**How the strain along the line at right angles to a shortest lattice vector under uniaxial stress must be set to reach the wanted electron affinity in InSe (single layer)**

We seek the strain along the line at right angles to a shortest lattice vector under uniaxial stress at which InSe (single layer) has an electron affinity of 4.649 eV (tolerance 0.007 eV). The electron affinity is calculated with PBE, using ABINIT. The available settings are -1.6, -0.8, 0, +0.8 and +1.6 %. Runs cannot be performed anywhere else.

At 0 % the result is 4.581 eV. Too low, but the direction cannot be judged from one point. A second run at +1.6 % gives 4.653 eV. That is close enough to the target, so we stop here.